For LuAlNiRe (F-43m), the goal is a Fermi velocity of 3.70 ×10⁵ m/s within 0.02 ×10⁵ m/s, and PBEsol calculations in CP2K are used to find the biaxial strain in the (001) plane that achieves it. Runs were possible at 0, +1.2, +2.4 and +3.6 % and at no other settings, which limits the question to these points.

Starting at 0 %, the calculation returns 3.96 ×10⁵ m/s.
With the first run at a limit of the range and its value too high, the search could move in one direction only. It turned next to +1.2 %, and the result was 3.86 ×10⁵ m/s.
Drawing a straight line through the last two results places the target near +3.1 %. The run at +3.6 %, the nearest possible setting, gives 3.53 ×10⁵ m/s.
A linear estimate from the last two runs points to about +2.4 %, so we run at +2.4 %, the closest available setting, and obtain 3.71 ×10⁵ m/s.
This lies within the tolerance, so the search ends here.